The mean nearest-neighbour distance of MoSeS (single layer) should reach 2.4308 Å, within 0.0004 Å. The strain along a shortest lattice vector under uniaxial stress needed for this is found from PET-OMAD-S calculations in UPET 0.3.1. Calculations are available only at the following settings: 0, +1.2, +2.4 and +3.6 %.

The search begins at 0 %, with a result of 2.4335 Å.

Because the first setting lay at the limit of the range and the value came out too high, only one side is left to search. The run at +1.2 % gives 2.4309 Å. With this value inside the tolerance, the search is complete after two runs.